## Tuning AlGaCd3SnO8 (Cm) to a chosen strain normal to the plane by varying the biaxial strain in the (010) plane

For AlGaCd3SnO8 (Cm), we look for the biaxial strain in the (010) plane at which the strain normal to the plane comes to 2.3 % within 0.2 %. All runs use PBE and are done in VASP. Runs can be done at -2, -1, +1 and +2 %, but not at any setting in between or beyond.

We start at -1 % and get 1.1 %. The current result is too low. Given that a crystal that is stretched in a plane usually gets thinner across it, the setting -2 % is the sensible next step, and it yields 2.4 %. That falls close enough to 2.3 %, and the search is done.